**Crystals that contain aluminium: screening by band gap**

For 16 crystals that contain aluminium, the band gap is not yet known. The crystal that reaches 1.9 eV, within 0.1 eV, is located by calculating the candidates successively with r2SCANh in VASP 6.6.1. Structural relaxation preceded these calculations and was carried out with PBEsol.

The candidates, together with their known mean atomic mass, are as follows:

| candidate | mean atomic mass (u) |
|---|---|
| ScAl2N3 (P3m1) | 23 |
| Ga3AlAs4 (Cm) | 67 |
| AlIn3Sb3As (R3m) | 101 |
| AlP (wurtzite) | 29 |
| AlGa2Cu3O6 (C2/m) | 38 |
| KAlAgF5 (Pmmm) | 34 |
| Sc3AlN4 (P-43m) | 27 |
| AlGa2SbAs2 (Imm2) | 73 |
| AlGa2N3 (P6_3mc) | 35 |
| AlN (zinc blende) | 20 |
| ScAl2GaO6 (Cm) | 26 |
| Al3InSb3As (R3m) | 79 |
| Al2In2Sb3As (Cmm2) | 90 |
| AlCuO2 (R-3m) | 31 |
| Al2GaCu3O6 (C2/m) | 34 |
| LiAlSe2 (R3m) | 48 |

Earlier results for crystals that contain aluminium show that those with a higher mean atomic mass mostly have a smaller band gap. This guides the choice of candidates. Starting with AlP, one obtains a band gap of 2.8 eV. This is too high, so a crystal with a higher mean atomic mass is taken next: AlGa2Cu3O6, whose mean atomic mass is 38 u. It gives 2.5 eV. On a linear estimate from the two most recent results, the target corresponds to a mean atomic mass near 56 u. The closest remaining candidate is LiAlSe2, at 48 u. Its result is 1.9 eV. Its value lies within the tolerance, and this crystal is accordingly the one that was sought. The search required three runs.